## Step by step: reaching a chosen volume per atom in TiNi2O4 (spinel) by changing the share of Ni replaced by Mn

Using PBEsol in VASP 6.6.1, we calculate the volume per atom of TiNi2O4 (spinel) at several settings of the share of Ni replaced by Mn, looking for the one that gives 10.104 Å³ within 0.060 Å³. Runs are available at 0, 25, 50, 75 and 100 % and at no other settings.

To begin, we try 50 %. The result is 10.601 Å³. We are above the target, so we need a second point to see the trend. At 0 % we get 10.088 Å³. This is within the tolerance of the target, so the search ends here after two runs.